### Matching a required density of Ti3GeC2 (P6_3/mmc) through the biaxial strain in the (0001) plane

I wanted to know at which biaxial strain in the (0001) plane the density of Ti3GeC2 (P6_3/mmc) would come to 5.609 g/cm³, within 0.010 g/cm³. This was worked out with PET-OMAD-S calculations in UPET 0.3.1. For this question, the available settings were -1.6, -0.8, 0, +0.8 and +1.6 %, and each run used one of these values.

The first run, at +0.8 %, gave 5.480 g/cm³. At this point the value was too low. From physics, stretching a crystal usually lowers its density. Following this, -0.8 % was run next and gave 5.605 g/cm³. This met the target of 5.609 g/cm³ within the tolerance, so the search was complete.